Using PET-OMat-S in UPET 0.3.1, I compute the Debye temperature of one candidate after another among 10 crystals that contain gallium until one is at 278.3 K to within 6.0 K. The mean atomic mass is already known for every candidate and is listed below.

| candidate | structure | mean atomic mass (u) |
|---|---|---|
| GaCo | CsCl type | 64.3 |
| Mn3Ga2Fe3 | C2/m | 59.0 |
| Ga2AgAsS2 | I-4m2 | 64.4 |
| Ga2InAs2P | I-4m2 | 72.5 |
| Ga6PN5 | P3m1 | 43.3 |
| AlGaIn2As2P2 | Pmm2 | 67.3 |
| Al4Ga3Sb5As2 | R3m | 76.8 |
| GaCuAg5Sn | Amm2 | 98.9 |
| SrGa2As2 | P2_1/c | 75.4 |
| Al4Ga2Sb3AsP2 | Pm | 62.5 |

Among crystals that contain gallium, a higher mean atomic mass has mostly gone with a lower Debye temperature in earlier results, so I let that guide the choice.

The first candidate is Ga2InAs2P, and its Debye temperature comes out as 298.6 K. That is too high, so next is a crystal with a higher mean atomic mass: Al4Ga3Sb5As2, at 76.8 u. It gives 276.5 K. Good enough: this crystal meets the target, and it took two runs.